We want to know at which pressure the lattice parameter c of NbN (WC type) reaches 2.857 Å, within 0.001 Å. We answer this with PBEsol calculations in the unnamed plane-wave code. Runs are available at 0, 1.5, 3 and 4.5 GPa and at no other settings.

The search opens with a run at 1.5 GPa, which gives 2.853 Å.

The value obtained so far is too low. Since pressure usually shortens the lattice parameters, the next run uses 0 GPa, which gives 2.857 Å.

With this result inside the tolerance, we stop after two runs.